A Debye temperature of 394.26 K, within 30.00 K, is the target of this search among 8 crystals that contain boron. For each candidate, the Debye temperature is obtained from a separate PET-MAD-S 1.6 calculation in UPET. The volume per atom of each candidate, known from earlier calculations, is listed below.

```
candidate         volume per atom (Å³)
In3B5As8 (Pm)                    19.73
In4B3P7 (R3m)                    19.31
Ga2B3N5 (Cm)                      7.81
ZrAlB4 (Pmmm)                     9.65
AlGaB2N4 (P3m1)                   8.40
AlGaInBSb4 (Cm)                  27.51
Al2InB3N6 (P31m)                  8.90
ThVB4 (Cmmm)                     10.75
```

Among crystals that contain boron, earlier results show that the Debye temperature is mostly lower where the volume per atom is larger. The candidates are chosen with this in mind. The calculation of ThVB4 is carried out first and gives 648.03 K. A larger volume per atom is sought in the next candidate because the last result lies above the target. This leads to In3B5As8, with 19.73 Å³, which gives 267.23 K. A smaller volume per atom is sought in the next candidate because the last result lies below the target. This leads to In4B3P7, with 19.31 Å³, which gives 377.24 K. This crystal is therefore accepted as the one looked for, and the search is concluded.